Search over the biaxial strain in the (110) plane for a specified maximum zone-centre phonon frequency without LO shift in Li2O (antifluorite)

For Li2O (antifluorite), we look for the biaxial strain in the (110) plane giving a maximum zone-centre phonon frequency without LO shift of 535.75 cm⁻¹, accepting results within 0.70 cm⁻¹. The calculations use PBEsol in Quantum ESPRESSO. Calculations can be carried out only at 0, +1.2, +2.4 and +3.6 %, so any answer is restricted to these settings.

The search begins with a run at +1.2 %. The result is 531.14 cm⁻¹.

The result falls short of the target. To establish the direction, a further run is made at +3.6 %, returning 522.05 cm⁻¹.

A straight line through the last two runs reaches the target at about 0.0 %. The nearest available setting is 0 %, which gives 535.49 cm⁻¹.

This meets the target of 535.75 cm⁻¹ within the tolerance, which concludes the search.